Goal: a lattice parameter c of 7.549 Å for ZrTi2VSi4 (Pmmm), within 0.007 Å, by choice of pressure. The runs are done with PBEsol in SIESTA. The calculations can be set up for the following settings and no others: 0, 5, 10 and 20 GPa.

Starting at 0 GPa gives 7.586 Å. It is known that pressure usually shortens the lattice parameters. The value so far is too high, so the next run uses 10 GPa, with a result of 7.508 Å. A straight line through the last two points hits the target at about 4.7 GPa. At 5 GPa, the closest available, we obtain 7.545 Å. The value is close enough to the target, so the search ends after three runs.

The table below lists all runs described above, in the order in which they were made.

| pressure (GPa) | c (Å) |
|---|---|
| 0 | 7.586 |
| 10 | 7.508 |
| 5 | 7.545 |